Searching crystals of space group R-3m that contain oxygen for a target transverse speed of sound

Question: which of 10 crystals of space group R-3m that contain oxygen has a transverse speed of sound of 2.09 km/s, within 0.08 km/s? The transverse speed of sound is calculated one candidate at a time with SevenNet-l3i5 in SevenNet.

The mean atomic mass is already known for every candidate:

```json
[
  {"candidate": "Ga3InCd2O8", "mean atomic mass (u)": 48.3},
  {"candidate": "Mg2ScGa3O8", "mean atomic mass (u)": 30.8},
  {"candidate": "LaTaTe2O2", "mean atomic mass (u)": 101.2},
  {"candidate": "LaTaSe2O2", "mean atomic mass (u)": 85.0},
  {"candidate": "KBiO2", "mean atomic mass (u)": 70.0},
  {"candidate": "LiScO2", "mean atomic mass (u)": 21.0},
  {"candidate": "Mg2Sc3AlO8", "mean atomic mass (u)": 24.2},
  {"candidate": "Ca4ZnO5", "mean atomic mass (u)": 30.6},
  {"candidate": "TiSiO4", "mean atomic mass (u)": 23.3},
  {"candidate": "LaTaS2O2", "mean atomic mass (u)": 69.3}
]
```

Among crystals of space group R-3m that contain oxygen, a higher mean atomic mass has mostly gone with a lower transverse speed of sound in earlier results. The search uses this to pick candidates. The first candidate is Mg2ScGa3O8. Its transverse speed of sound comes out as 3.81 km/s. Above target. Next is LaTaSe2O2, with a higher mean atomic mass of 85.0 u: 2.12 km/s. The result is close enough to 2.09 km/s, and the search ends with this crystal.